Among 10 crystals of two elements, we seek a band gap of 4.601 eV, within 0.200 eV. Each trial is one PBE+D3 calculation in CP2K. From earlier calculations, the candidates have the following values of formation energy.

| candidate | formation energy (eV/atom) |
|---|---|
| CaZn2 (Imma) | -0.266 |
| Al2O3 (C2/m) | -3.040 |
| As2Se3 (R-3m) | -0.139 |
| GaN (rock salt) | -0.122 |
| RbCl (rock salt) | -2.151 |
| InAs (P4/mmm) | 0.103 |
| Sb2Se3 (Pnnm) | -0.197 |
| CaF2 (fluorite) | -3.960 |
| Ba2O3 (I4_1md) | -2.130 |
| CdI2 (R-3m) | -0.844 |

For crystals of two elements, earlier results show that those with a higher formation energy mostly have a smaller band gap, so the choice follows formation energy. The first candidate is Ba2O3, with a band gap of 2.860 eV. The result is below the target, so we move to a lower formation energy and take Al2O3, at -3.040 eV/atom. Result: 4.563 eV. The search ends here: this crystal is the one sought, after two runs.